## WO3 (ReO3 type): adjusting biaxial strain in the (111) plane to obtain a required mean nearest-neighbour distance

The mean nearest-neighbour distance of WO3 (ReO3 type) is to be brought to 1.9128 Å, within 0.0009 Å, by adjusting the biaxial strain in the (111) plane. All runs use PBE in CP2K 2026.2. Only the settings -1.6, -0.8, 0, +0.8 and +1.6 % are accessible to the calculations.

The first run, at -1.6 %, gives 1.8953 Å.

At this stage the result is too low. It is known that stretching a crystal usually moves its atoms apart. The search therefore moves to 0 %, where the value is 1.9038 Å.

A straight line through the last two runs reaches the target at about +1.69 %. The nearest available setting, +1.6 %, gives 1.9129 Å.

With this result inside the tolerance, the search stops.